The target is a volume per atom of 28.541 Å³ for Sb4Te3S3 (C2/m), with a tolerance of 0.070 Å³. The setting varied is the biaxial strain in the (001) plane. Each run uses LDA in SIESTA. Runs were possible only at the settings -2, -1, 0, +1 and +2 %.

At 0 %, the calculation yields 28.191 Å³. The value obtained so far is too low. Since stretching a crystal usually gives it more volume, the search moves to +2 %. This run gives 28.874 Å³.

The last two runs suggest, on a straight line, a setting of about +1.0 %. The closest available choice is +1 %, which gives 28.528 Å³. The tolerance is met, and the search stops after three runs.